Identification among films with (100) faces that contain tin of a crystal with a given work function

Which of 12 films with (100) faces that contain tin has a work function of 4.28 eV, to within 0.06 eV? Candidates are calculated one after another with PBEsol in VASP 6.6.1.

The table below shows the mean nearest-neighbour distance of each candidate, as obtained in earlier calculations.

\begin{tabular}{lrrr}
\hline
candidate & crystal structure & film & mean nearest-neighbour distance (Å) \\
\hline
ZrCuSn2(100) & P4/nmm & 4.1 Å & 2.648 \\
Si2Ge2SnC(100) & Imm2 & 5.4 Å & 2.169 \\
BaNa2Zn6Sn6(100) & – & 7 Å, Na at the surface & 2.839 \\
NiCuAgSn(100) & Pmn2\_1 & 6.5 Å & 2.608 \\
In2SnPbTe4(100) & – & 7 Å, In at the surface & 2.935 \\
LaSn2(100) & Cmmm & 4.5 Å & 3.085 \\
Pt2SiSn(100) & Pmn2\_1 & 3.6 Å & 2.435 \\
NiAg2Sn(100) & P4/nmm & 6.3 Å & 2.636 \\
Cs2SnPbTe4(100) & – & 7 Å, Cs at the surface & 3.123 \\
Sn3Pb2Sb5(100) & – & 15 Å, Pb at the surface & 3.021 \\
Sr2GaSnP2(100) & – & 9 Å, Ga at the surface & 2.562 \\
Cu2AgSn(100) & – & 7 Å, Cu at the surface & 2.686 \\
\hline
\end{tabular}

In earlier results for films with (100) faces that contain tin, those with a larger mean nearest-neighbour distance have, for the most part, a smaller work function. The selection of candidates takes this into account. Sn3Pb2Sb5(100) is taken as the starting candidate, and its work function is found to be 4.09 eV. This lies below the target. With its smaller mean nearest-neighbour distance of 2.839 Å, BaNa2Zn6Sn6(100) is calculated next and gives 4.24 eV. With this result inside the tolerance, the crystal sought has been found after two runs.